Which biaxial strain in the (001) plane gives TiN (rock salt) a strain normal to the plane of 0.72 %, within 0.06 %, is determined here by calculations with PBEsol in Quantum ESPRESSO 7.5. Runs could be performed at -1.5, -0.75, +0.75 and +1.5 % and at no other settings.

To begin with, a run at +0.75 % gives -0.33 %.

Here the value was too low, and a crystal that is stretched in a plane usually gets thinner across it. The next setting chosen on that basis was -1.5 %, giving 0.68 %. That result is within the tolerance, and no further runs were needed.